The transverse strain of Si (diamond) is to reach 0.16 %, within 0.03 %, by choice of the strain along [110] under uniaxial stress. Runs use SCC-DFTB in DFTB+ 25.1. The settings open to calculation are -1.5, -0.75, +0.75 and +1.5 %, and no others.

Starting at +1.5 % gives -0.34 %. So far the result is too low, and because a crystal that is stretched in one direction usually shrinks across it, the search moves to -0.75 %: 0.17 %. This is within the tolerance. The search is complete after two runs. Between the runs, 0.16 % is reached at about -0.706 % by interpolation.